The question is at which biaxial strain in the (110) plane the refractive index at 589 nm of GaCuSe2 (I-42d) reaches 3.17, within 0.01. I answered it with PBEsol calculations in GPAW. Runs are possible only at -1.6, -0.8, 0, +0.8 and +1.6 %.

At 0 %, the first run gives 3.11. The value lies below the target. To learn which way to go, a second run was made at −0.8 %, giving 3.17. That is close enough to 3.17, so no further runs are needed.